## Target ionisation energy: a search among films that contain nitrogen

The aim is to find, among 12 films that contain nitrogen, one with an ionisation energy of 7.6 eV within 0.2 eV. Candidates are calculated one by one using HSE06 in VASP. The geometries used here were obtained from an earlier relaxation with PBEsol. The candidates and their band gap, as found in earlier calculations, are as follows.

| candidate | crystal structure | film | band gap (eV) |
|---|---|---|---|
| ZrNF(110) | half-Heusler | 9.1 Å | 4.1 |
| Ba9GaIn2N9(0001) | – | 8 Å, In at the surface | 1.4 |
| SiGeN2O(001) | P2_1 | 9.6 Å | 4.2 |
| Al5B2N7(110) | – | 11 Å, B at the surface | 2.5 |
| BaHfN2(11-20) | R3m | 5.5 Å | 1.0 |
| Si2N2O(110) | Cmc2_1 | 9.4 Å | 5.1 |
| InN(10-10) | wurtzite | 9.2 Å | 1.0 |
| MgSnN2(11-20) | R3m | 5.1 Å | 1.1 |
| InAlN2(110) | I-42d | 8.3 Å | 2.0 |
| Li2SnN2(11-20) | P-3m1 | 9.8 Å | 1.9 |
| KLi3Mg4N4(101) | – | 12 Å, K at the surface | 0.4 |
| B2PN(11-20) | R3m | 7.2 Å | 1.0 |

Earlier results for films that contain nitrogen show that those with a larger band gap mostly have a higher ionisation energy, and this guides the choice of the next candidate. The calculation for Al5B2N7(110), the first candidate, yields an ionisation energy of 7.3 eV. As the value falls short of the target, a crystal with a larger band gap is chosen next. This is ZrNF(110), at 4.1 eV, and the result is 5.5 eV. Unexpectedly, ZrNF(110) moves the result away from the target, indicating that more than the band gap is at work. Further candidates are therefore calculated. Since the value is too low, Si2N2O(110) is tried next because of its larger band gap of 5.1 eV. Its result is 7.7 eV. The value is close enough to 7.6 eV, so this is the crystal required.